The question was which of 13 films that contain germanium has a work function of 4.462 eV, within 0.030 eV. The work function had to be calculated with r2SCAN in the unnamed plane-wave code for one candidate at a time.

From earlier calculations, the mean nearest-neighbour distance of every candidate is already known. The values are as follows.

```
candidate            crystal structure                     film  mean nearest-neighbour distance (Å)
Ta2Pt6Si3Ge(100)                     –   8 Å, Ta at the surface                                2.481
CoNiSiGe(001)                   P2_1/m                   11.7 Å                                2.266
Sr5Al3Cu2Ge5(11-20)                  –  11 Å, Cu at the surface                                2.651
W2MoSi5Ge(010)                      Cm                    6.8 Å                                2.536
ZrFe6Ge4(0001)                    R-3m                   19.7 Å                                2.534
Fe2Co3Ge(10-10)                  P-3m1                   10.3 Å                                2.406
Pd2SiGe(010)                    Pmc2_1                    6.2 Å                                2.436
VMo4Si2Ge(101)                  I4/mcm                    8.6 Å                                2.520
V2CoRhGe2(100)                  Pmn2_1                    7.4 Å                                2.324
YGe3(001)                         Cmcm                    9.7 Å                                2.600
NiPtSiGe(010)                   P2_1/m                    7.1 Å                                2.306
V2Ru3Ge2(11-20)                    R3m                   10.4 Å                                2.459
Ti2Si3Ge(100)                       C2                    6.4 Å                                2.537
```

For films that contain germanium, earlier results indicate that the work function is mostly smaller where the mean nearest-neighbour distance is larger. The choice of candidates followed this.

I began with Sr5Al3Cu2Ge5(11-20), whose work function came out as 3.258 eV. This value is too low. A smaller mean nearest-neighbour distance was called for, so I chose NiPtSiGe(010), at 2.306 Å, which gave 4.811 eV. From a linear estimate through the last two results, a mean nearest-neighbour distance of about 2.384 Å would be needed. The nearest candidate left was Fe2Co3Ge(10-10), at 2.406 Å, giving 4.370 eV. The result being too low, the next candidate was V2CoRhGe2(100), which has a smaller mean nearest-neighbour distance (2.324 Å). It gave 4.684 eV. I regret that the search ended without finding a crystal that meets the requirement. By the rule that guided it and by the results obtained, the mean nearest-neighbour distance of the wanted crystal should fall between 2.324 Å and 2.406 Å. No untried candidate lies in that interval. Of all the crystals computed, Fe2Co3Ge(10-10) came closest, with 4.370 eV.